Runs with PBEsol in VASP were carried out on Mg6ZnO7 (R-3m) to find the biaxial strain in the (10-10) plane that gives a band gap of 3.663 eV, within 0.009 eV. For this question, results can be obtained at -2.25, -1.5, -0.75 and 0 % only.

A first run was made at 0 %, giving 3.469 eV. Since the first run, at an extreme setting, gave a value that was too low, the settings on one side only are left. The next run is made with -0.75 %, giving 3.534 eV. According to a straight line through the last two points, the target lies at about -2.24 %. A run at the nearest setting, -2.25 %, yielded 3.659 eV. This agrees with the target of 3.663 eV within the tolerance. The search is therefore completed, after three runs.